**The substitution energy of point defects in crystals that contain aluminium and the selection of a candidate**

In this section, 10 point defects in crystals that contain aluminium were searched for one with a substitution energy of 4.5 eV to within 0.1 eV. The runs were made one after another with PBEsol in Quantum ESPRESSO.

The table below lists the change in volume per atom of the candidates, taken from earlier calculations.

```
candidate,crystal structure,defect,change in volume (%)
AlNi,CsCl type,"Ge-doped, cell of 32 atoms",0.0
LaAlO3,I4/mcm,"Hg-doped, cell of 40 atoms",5.2
AlN,zinc blende,"P-doped, cell of 54 atoms",2.8
TaNbAl6,P4/mmm,"Ti-doped, cell of 32 atoms",0.0
ScAl2,cubic Laves,"Mg-doped, cell of 24 atoms",0.3
ScAlO3,R3c,"Mg-doped, cell of 40 atoms",1.8
AlGa4N5,I-4,"Se-doped, cell of 30 atoms",5.9
Al3Ga3As4P2,P3m1,"Sn-doped, cell of 36 atoms",1.8
AlBP2,P-4m2,"Hg-doped, cell of 32 atoms",0.5
Al4CoNiRu2,R-3m,"Mo-doped, cell of 32 atoms",1.0
```

In choosing among the candidates, use was made of earlier results for point defects in crystals that contain aluminium: those with a larger change in volume per atom had mostly shown a higher substitution energy.

The search began with Sn-doped Al3Ga3As4P2, which gave 1.4 eV. Too low a value led to P-doped AlN, whose change in volume per atom of 2.8 % was larger. The calculation gave 4.5 eV. This crystal matched the target, and the search was complete after two runs.